## Finding a Debye temperature match among crystals that contain zirconium

Goal: among 14 crystals that contain zirconium, find one with a Debye temperature of 330.85 K, within 10.00 K. Debye temperature is calculated one candidate at a time with r2SCAN in VASP. Earlier calculations supply volume per atom for all candidates, listed below.

```
candidate,structure,volume per atom (Å³)
ZrHfO4,I4_1/a,11.13
ZrCr2,cubic Laves,14.87
ZrH2,I4/mmm,9.15
ZrNiSi,Pnma,14.85
ZrSiO4,I4_1/amd,10.96
ZrTiPb2O6,P4/mmm,13.37
Zr3HfN4,Pm-3m,11.92
Zr2N2O,I4/mmm,17.82
ZrPd3,Cu3Au type,16.02
ZrO2,P2_1/c,11.82
ZrCdCu2Se4,I-42m,24.56
ZrMoCN,P4/mmm,11.32
Ba2ZrTiO6,P4mm,14.06
SrZrO3,P4/mbm,14.00
```

For crystals that contain zirconium, a larger volume per atom has mostly gone with a lower Debye temperature in earlier results. That trend steers the selection.

Starting point ZrMoCN, result 687.68 K. Result too high. Next candidate Zr2N2O, volume per atom 17.82 Å³, larger than before. Result 400.33 K. The result is above target, so ZrCdCu2Se4, with a larger volume per atom of 24.56 Å³, is next. It gives 184.49 K. After three runs, the search stops here. The trend in the results and the search rule place the wanted volume per atom between 17.82 Å³ and 24.56 Å³, and no untried crystal has a value there. The nearest was Zr2N2O's, at 400.33 K.